## LiSbO2 (P3m1): pressure required for a target effective hole mass

The aim is the pressure that brings the effective hole mass of LiSbO2 (P3m1) to 0.252 mₑ, within 0.006 mₑ. Calculations with PBE+D3(BJ) in VASP answer this. Computations were restricted to 0, 1, 2 and 4 GPa.

The first run, at 0 GPa, gives 0.378 mₑ.

With the first run at an end of the range and its value too high, the remaining candidates all lie on one side. 2 GPa comes next and yields 0.315 mₑ.

From a straight line through the last two results, the target lies at about 4.0 GPa. We run at 4 GPa, the nearest setting available, and obtain 0.249 mₑ.

This lies within tolerance, so the search stops after three runs.